A survey of crystals that contain germanium for a prescribed shear modulus

Among 12 crystals that contain germanium, a crystal is sought with a shear modulus of 18.5 GPa, within a tolerance of 3.0 GPa. The shear modulus of each candidate is calculated in turn with PBEsol, using the unnamed plane-wave code.

Earlier calculations provide the formation energy for every candidate, as given in the following table.

| candidate | formation energy (eV/atom) |
|---|---|
| GePb (wurtzite) | 0.3127 |
| Zr2TaGe6 (C222) | -0.5337 |
| Ti3NbGe2 (I4mm) | -0.6249 |
| TiNb2GeC4 (P3m1) | 0.1430 |
| Si2GeSn (P31m) | 0.0843 |
| SiGePb6O2 (P4/mmm) | -0.1255 |
| Ca3GeAs (Pm-3m) | -0.5113 |
| Ti4Pt4Si3Ge (P-43m) | -0.9641 |
| Fe6SiGeB (P-6) | -0.3217 |
| W2MoSi5Ge (Cm) | -0.4218 |
| Ti4Pd3PtGe4 (P-43m) | -0.7237 |
| NiGe (NiAs type) | -0.3338 |

In earlier results for crystals that contain germanium, the formation energy and the shear modulus mostly move in opposite directions, those with a higher formation energy having a lower shear modulus. This serves as a guide to the choice.

The first calculation, for W2MoSi5Ge, gives a shear modulus of 188.9 GPa. The result lies above the target. A candidate with a higher formation energy is therefore selected, namely GePb, at 0.3127 eV/atom, and its calculation yields 19.4 GPa. Accordingly, this is the crystal that was looked for, and no further candidates need be examined.